We want to find the thickness of a film with (11-20) faces at which GeSe (R3m) has a band gap of 0.489 eV, give or take 0.004 eV. The runs use PBEsol in VASP. Keep in mind that calculations can be run only at 3.9, 9.8, 15.7 and 21.5 Å, so the answer has to be one of these settings.

The first run, at 3.9 Å, gives 0.823 eV. Because the first run already sat at the end of the range and came out too high, every remaining setting lies on one side of it. We therefore continued with 15.7 Å and obtained 0.477 eV. With the target between the values at 3.9 Å and 15.7 Å, we choose 9.8 Å next and obtain 0.487 eV. This is within the tolerance, so the search ends here.